Finding the share of Ta replaced by Mo that gives TaC (rock salt) the wanted mean nearest-neighbour distance

Here we search for the share of Ta replaced by Mo at which the mean nearest-neighbour distance of TaC (rock salt) equals 2.218 Å to within 0.003 Å, using MS-B86bl in VASP. Calculations are only available at the following settings: 0, 25, 50, 75 and 100 %.

At 75 %, the first run gives 2.192 Å.

The value is too low. With a single run we cannot yet tell the direction, so the next run is at 50 %, which gives 2.203 Å.

The linear estimate from the last two runs is about 16 %. The nearest setting we can use is 25 %, and it gives 2.217 Å.

This meets the target of 2.218 Å within the tolerance, so no further runs are needed.